At what biaxial strain in the (001) plane does the mean nearest-neighbour distance of Si13Ge3 (Pm) reach 2.362 Å within 0.001 Å? Runs with PBE in GPAW settle this. Calculations are available only at -1.5, -0.75, 0, +0.75 and +1.5 %, so the answer must be chosen from these settings.

At 0 %, the starting point, the result is 2.378 Å. The value so far is too high. Since stretching a crystal usually moves its atoms apart, the next run uses −1.5 %, which gives 2.361 Å. With this result inside the tolerance, the search stops. Interpolating between the calculated settings, 2.362 Å itself corresponds to roughly −1.412 %.